# Which of the crystals that contain gold has the density I want?

The question now is which of 14 crystals that contain gold has a density of 10.962 g/cm³, to within 0.400 g/cm³. I calculate the density with PET-MAD-S 1.6 in UPET, one candidate at a time.

I already know the mean atomic mass of all candidates. Here it is:

| candidate | mean atomic mass (u) |
|---|---|
| AlAuAsI (R3m) | 106 |
| LiAu (CsCl type) | 102 |
| Ag3Au (Pmm2) | 130 |
| InAgAu2 (F-43m) | 154 |
| InAu4Ge (P-6m2) | 163 |
| CuAu (C2/m) | 130 |
| Cs4Au4I3Br9 (Amm2) | 121 |
| MgAuSb (half-Heusler) | 114 |
| LiAu2Sb2 (I4/mmm) | 129 |
| Ga2AgAuS4 (P222_1) | 72 |
| AuSn3 (Cu3Au type) | 138 |
| KNa3Au8 (P3m1) | 140 |
| Li7Au2N3 (R-3m) | 40 |
| NaAuS2 (I4_1/amd) | 71 |

Among crystals that contain gold, a higher mean atomic mass has mostly gone with a higher density in earlier results, so I let that steer the search. The first candidate is InAu4Ge. It gives 14.473 g/cm³. Since the value lies above the target, I choose a crystal with a lower mean atomic mass. This is LiAu2Sb2 (129 u), which gives 8.491 g/cm³. Drawing a straight line through the two latest points, I expect the target at a mean atomic mass of about 143 u. I take KNa3Au8, at 140 u, the nearest one left, and obtain 11.080 g/cm³. This is near enough to 10.962 g/cm³, and I take this crystal as the one sought.